### Crystals that contain selenium: a search by minimum direct gap

The question is which of 10 crystals that contain selenium has a minimum direct gap of 3.17 eV, to within 0.09 eV. To answer it, we calculate the minimum direct gap candidate by candidate, using WC in GPAW 26.7.0. Keep in mind that the structures were first relaxed with HSE06, and only then were the values calculated with another method.

We already have the mean atomic mass for all candidates, as listed here:

| candidate | mean atomic mass (u) |
|---|---|
| ZrSiSe4 (I4_1/amd) | 73 |
| Al2Ag2TeSe3 (C2) | 79 |
| Ga2Ag2TeSe3 (C2) | 90 |
| Mg2ZnCdSe4 (I-42m) | 68 |
| Ca6SeS5 (P-62m) | 40 |
| Cd6SeS5 (P-62m) | 76 |
| Ga2Se3 (Cc) | 75 |
| Mg6SeS5 (P-62m) | 32 |
| MgSe (P4_2/mnm) | 52 |
| CdSe (zinc blende) | 96 |

Earlier results for crystals that contain selenium show that those with a higher mean atomic mass mostly have a smaller minimum direct gap. We use this to guide our choice. We start with Ga2Ag2TeSe3. Its minimum direct gap comes out as 0.22 eV. That is too low, so next we try a crystal with a lower mean atomic mass: Mg6SeS5, whose mean atomic mass is 32 u. It gives 3.19 eV. This crystal matches the target of 3.17 eV, so we are done after two runs.